Matching a wanted minimum direct gap among crystals of space group Pnma

The task is to find, among 9 crystals of space group Pnma, a crystal whose minimum direct gap is 2.98 eV to within 0.10 eV. Each candidate is calculated in turn with HSE06@PBE, using GPAW 26.7.0. Before these calculations, all structures were relaxed with a different method, r2SCAN. Below you find the mean atomic mass of each candidate, taken as known before the search starts.

| candidate | mean atomic mass (u) |
|---|---|
| LiTaO3 | 47.2 |
| CsGeI3 | 117.2 |
| KTaO3 | 53.6 |
| NaTaO3 | 50.4 |
| CdSnO3 | 55.8 |
| PbCl2 | 92.7 |
| Ca2SiO4 | 24.6 |
| CsClO3 | 43.3 |
| KPbBr3 | 97.2 |

Earlier results for crystals of space group Pnma show that those with a higher mean atomic mass mostly have a smaller minimum direct gap, and we use this to guide the choice of candidates.

1. As a first candidate we take LiTaO3, which gives 4.56 eV.
2. The result lies above the target. Following the rule of thumb, we pick a crystal whose mean atomic mass is higher, namely PbCl2 (92.7 u), and obtain 4.97 eV.
3. The rule of thumb fails for PbCl2, whose result lies further from the target than before. The mean atomic mass alone does not settle the matter, and we carry on. Because the value is above the target, we look for a higher mean atomic mass and take CsGeI3 (117.2 u). Its result is 3.03 eV.

That makes this crystal the one sought, and no further candidates need to be checked.